Search among crystals of four elements for a target Young's modulus

The question was which of 10 crystals of four elements has a Young's modulus of 40.28 GPa, within 7.00 GPa. We calculated the Young's modulus for one candidate at a time with PET-OMat-S in UPET.

Each candidate's volume per atom had been calculated earlier. These values are given below.

| candidate | volume per atom (Å³) |
|---|---|
| Ti3Ta3Si2C4 (P3m1) | 12.563 |
| Sn4TeSe2S5 (Cm) | 26.483 |
| Hf2VNiSi4 (Pm) | 15.659 |
| MgNiPd2O4 (C2/m) | 11.551 |
| Li2FeSiO4 (I-42m) | 10.676 |
| YVPb2O6 (Amm2) | 16.213 |
| NaMgGa2Ge2 (P3m1) | 20.141 |
| Li2CdGeTe4 (I-42m) | 31.926 |
| LiGd2ZnIn2 (P-6m2) | 23.924 |
| MnFe2Ni4Pt (Pmm2) | 12.068 |

Earlier results for crystals of four elements showed that those with a larger volume per atom mostly have a lower Young's modulus. This guided the choice of candidates. A first calculation for LiGd2ZnIn2 gave 66.24 GPa. The value was above the target. We moved to a larger volume per atom and took Sn4TeSe2S5 (26.483 Å³), which gave 53.29 GPa. Too high. The next candidate, Li2CdGeTe4, had a larger volume per atom of 31.926 Å³ and came out at 30.80 GPa. The search ended without a match. Based on the results so far and the rule that guided the search, the wanted crystal should have had a volume per atom between 26.483 Å³ and 31.926 Å³, but none of the untried candidates fell in that range. The closest result was that of Li2CdGeTe4, at 30.80 GPa.